Here's the question: at which pressure does the lattice parameter a of TaVN2 (P3m1) reach 3.059 Å, to within 0.001 Å? We answer it with PBEsol calculations in VASP 6.6.1. Before guessing, remember that the setting can only be 0, 1.5, 3 and 4.5 GPa, because those are the runs we are able to do.

First we try 1.5 GPa, which gives 3.051 Å.

With the value too low, and given that pressure usually shortens the lattice parameters, the next setting to try is 0 GPa. It gives 3.059 Å. That is within the tolerance, so we stop.